## Finding the thickness of a film with (001) faces that gives SrO (rock salt) a chosen minimum direct gap

The thickness of a film with (001) faces is adjusted until the minimum direct gap of SrO (rock salt) lies within 0.01 eV of 2.53 eV. Each run uses PBE as implemented in CP2K. The search is restricted to 7.8, 10.4, 13 and 15.6 Å, since runs are possible at these settings alone.

Starting at 15.6 Å, the calculation returns 2.71 eV. The first run was made at an extreme setting. Its result was too high. This left only the settings on one side as candidates. The next choice was 10.4 Å, which gave 2.63 eV.

A larger step in the same direction is needed. The run at 7.8 Å gives 2.53 eV. The result meets the target of 2.53 eV within the tolerance. No further run is needed, and the search ends after three runs.